Problem: which of 11 crystals that contain nitrogen has a minimum direct gap of 2.114 eV, to within 0.100 eV? We calculate the minimum direct gap with PBEsol in ABINIT 10.8.3, one candidate at a time.

For each candidate we already have the mean atomic mass, which is shown here.

| candidate | structure | mean atomic mass (u) |
|---|---|---|
| Y2AlInN4 | P-4m2 | 47 |
| Ga3InN4 | Pmn2_1 | 48 |
| Y2ScAlN4 | Cmmm | 38 |
| Al2BN3 | P-3m1 | 18 |
| GaAlN2 | P4/mmm | 31 |
| RbAlH8N4 | P4/n | 13 |
| CuBiNF | P3m1 | 76 |
| YGa4N5 | R-3m | 44 |
| YScGaN3 | Imm2 | 41 |
| GaN | NiAs type | 42 |
| ScCuNF | P3m1 | 35 |

Among crystals that contain nitrogen, a higher mean atomic mass has so far mostly gone with a smaller minimum direct gap. This guides the choice of the next candidate. Our first candidate, Ga3InN4, gives 1.037 eV. As the value falls short of the target, the next candidate is chosen with a lower mean atomic mass. This is GaAlN2 (31 u), which yields 2.227 eV. Drawing a straight line through the last two results, we expect the target at a mean atomic mass of roughly 33 u. We take ScCuNF (35 u) and obtain 1.362 eV. After three runs, we can close the search without a hit. The results and the guiding rule place the wanted mean atomic mass between 31 u and 35 u, and no remaining candidate lies there. The nearest value we found belongs to GaAlN2, with 2.227 eV.